# Finding a crystal with a chosen work function among films with (110) faces

There are 11 films with (110) faces to choose from. The target is a work function of 4.805 eV, with a tolerance of 0.060 eV. The candidates are calculated one after another with PBEsol in VASP 6.6.1. We begin with known values. The following table gives the mean nearest-neighbour distance of each candidate from earlier calculations.

| candidate | crystal structure | film | mean nearest-neighbour distance (Å) |
|---|---|---|---|
| LuAu(110) | CsCl type | 7.4 Å | 2.94 |
| TaAs2(110) | C2/m | 6.2 Å | 2.60 |
| ZrCd2(110) | I4/mmm | 4.4 Å | 2.96 |
| Nb3Mo4(110) | C2/m | 8.7 Å | 2.61 |
| Eu2TeSe(110) | P4/mmm | 6.2 Å | 3.00 |
| WSnTe4(110) | Imma | 5.6 Å | 2.67 |
| InRh(110) | CsCl type | 13.5 Å | 2.72 |
| AlCo2Rh(110) | Pmmm | 6.3 Å | 2.50 |
| W(110) | bcc | 9.0 Å | 2.67 |
| NiAg(110) | CsCl type | 4.2 Å | 2.53 |
| NiPt2RuSi4(110) | – | 9 Å, Ru at the surface | 2.35 |

The choice of candidate follows earlier results. For films with (110) faces, the work function mostly falls as the mean nearest-neighbour distance rises.

The search begins with LuAu(110). Its work function is 3.551 eV. Since the value is too low, the search moves to a smaller mean nearest-neighbour distance. The next candidate is NiAg(110), with 2.53 Å. It gives 4.766 eV. This crystal meets the target. No further candidates need to be checked.